Calculations with PBEsol in VASP are used to find out which biaxial strain in the (0001) plane brings the band gap of Mg2SiGeO6 (R3) to 5.109 eV, to within 0.030 eV. Calculations can only be carried out at the following settings: -3.6, -2.4, -1.2 and 0 %.

Starting at 0 %, the calculated value is 4.656 eV. Since the first result was too low and it came from the setting at the very end of the range, the search had to move in the only direction left. This led to -1.2 %, which gave 4.896 eV. A straight line through the last two runs reaches the target at about -2.3 %. The nearest setting available is -2.4 %, which gives 5.097 eV. The result is within the tolerance, so the search is complete after three runs.